This search goes through 13 crystals that contain germanium to find one whose band gap is 0.42 eV, within 0.10 eV. Candidates are run one at a time with PBE in SIESTA 5.4.2. The following table gives the mean nearest-neighbour distance for each candidate, as obtained in earlier calculations.

| candidate | structure | mean nearest-neighbour distance (Å) |
|---|---|---|
| ZrHfCo4SiGe3 | Amm2 | 2.4027 |
| NiPtGe2 | Pmc2_1 | 2.4374 |
| MgCdGe2O4 | Pm | 1.9831 |
| GeSn | NiAs type | 2.9533 |
| Ti2GeO6 | C222 | 1.7908 |
| Si3GeO8 | R-3 | 1.8265 |
| Mg2Ge | antifluorite | 2.7953 |
| Si4Ge3Sn3 | Imm2 | 2.5292 |
| YInSiGeO7 | P1 | 1.8012 |
| Si5Ge | Imm2 | 2.3881 |
| Si3Ge4Pb | Amm2 | 2.4841 |
| ZnAg2GeS4 | I-42m | 2.3794 |
| GePb2C | R3m | 2.4766 |

For crystals that contain germanium, earlier results suggest that the band gap is mostly smaller when the mean nearest-neighbour distance is larger. The choice of candidates follows this trend.

First up is Ti2GeO6, with a result of 3.66 eV.

That is too high, so the next candidate has a larger mean nearest-neighbour distance: Mg2Ge, with 2.7953 Å. It gives 0.35 eV.

That is close enough: Mg2Ge gives 0.35 eV. The search took two runs.